**Which of the films that contain antimony has the electron affinity we want?**

I look among 10 films that contain antimony for one with an electron affinity of 3.84 eV, within 0.04 eV. Each candidate is calculated separately with PBEsol in VASP.

For each candidate, the band gap is known from earlier work, and I collect the values in the following table.

| candidate | crystal structure | film | band gap (eV) |
|---|---|---|---|
| Ga4SbAsP2(010) | Cm | 8.0 Å | 0.9 |
| Ga5SbAs2P2(100) | Imm2 | 4.0 Å | 0.8 |
| Ir2SbAsS2(001) | P2_1 | 11.8 Å | 0.4 |
| CdSb(001) | Pbca | 4.3 Å | 0.9 |
| CaZn2SbAs(11-20) | P3m1 | 4.3 Å | 1.5 |
| Al3Ga3Sb2As3P(010) | Cm | 6.1 Å | 0.2 |
| AlGa2Sb2As(100) | Imm2 | 8.5 Å | 0.5 |
| LiSbTe2(11-20) | P-3m1 | 4.3 Å | 1.0 |
| KSbS2(001) | C2/c | 11.7 Å | 1.2 |
| AlIn2SbP2(010) | Imm2 | 4.2 Å | 0.9 |

I choose the candidates using a trend from earlier results: among films that contain antimony, the electron affinity is mostly smaller where the band gap is larger. My first calculation is for CaZn2SbAs(11-20), which gives 3.13 eV. I need a higher value, so I go to a crystal with a smaller band gap. For LiSbTe2(11-20), with 1.0 eV, I get 3.67 eV. The last two results, joined by a straight line, point to a band gap of about 0.8 eV. I pick Ga5SbAs2P2(100), the nearest remaining candidate with 0.8 eV, which gives 3.84 eV. That fits 3.84 eV within the tolerance, and the search ends after three runs.